This section locates, by r2SCAN calculations in VASP, the strain along [001] under uniaxial stress for which the band gap of Si3Ge (Cmcm) equals 0.69 eV within 0.02 eV. Calculations are available only at 0, +1.5, +3 and +4.5 %.

We begin at +4.5 %, which gives 0.28 eV. Because the first run, at the end of the range, produced a value below the target, the search continued on the only side left. The run at +1.5 % gave 0.61 eV. Since the last step approached the target without reaching it, we go further, to 0 %, and obtain 0.68 eV. The target of 0.69 eV is thus met within the tolerance, and the search stops here.

In order of execution, the runs are as follows.

| strain (%) | band gap (eV) |
|---|---|
| 4.5 | 0.28 |
| 1.5 | 0.61 |
| 0 | 0.68 |